**The band gap of crystals with the zinc-blende structure: locating a target value**

Which crystal has a band gap of 1.689 eV, within 0.080 eV? There are 12 crystals with the zinc-blende structure to choose from. We calculate the band gap for one at a time, with MS2 in GPAW.

Start with what is known. Earlier calculations give the following formation energies for the candidates.

```
candidate  formation energy (eV/atom)
LiO                           −0.5987
AlSb                          −0.2377
BAs                           −0.1223
BP                            −0.5334
GaP                           −0.4105
InN                            0.0655
InP                           −0.2458
AlAs                          −0.5971
CuBr                          −0.1603
BN                            −1.2967
GaAs                          −0.3423
PdTe                          −0.1224
```

To choose, we look at earlier results for crystals with the zinc-blende structure. There, a smaller band gap mostly goes with a higher formation energy. The first candidate is GaAs. Its band gap comes out as 0.851 eV. We are too low. A crystal with a lower formation energy should help. AlAs has −0.5971 eV/atom and gives 1.802 eV. The result lies above the target. So we turn to BP, which has a higher formation energy of −0.5334 eV/atom. Its value is 1.709 eV. This crystal meets the target of 1.689 eV. We stop after three runs.